The question addressed here is which biaxial strain in the (001) plane yields a volume per atom of 21.33 Å³ for Ga2AsP (P-4m2), within 0.03 Å³. It is answered by PET-MAD-S 1.6+D3(BJ) calculations in UPET 0.3.1. Runs are possible at 0, +0.75, +1.5 and +2.25 % only, and no other settings were considered.

A first run at 0 % gives 21.16 Å³.

The last value was found to be too low. This points to the side of +0.75 %, because stretching a crystal usually gives it more volume, and a value of 21.33 Å³ was obtained with that setting.

The result therefore agrees with the target of 21.33 Å³ within the tolerance, so no further runs were made. In total, two runs were required.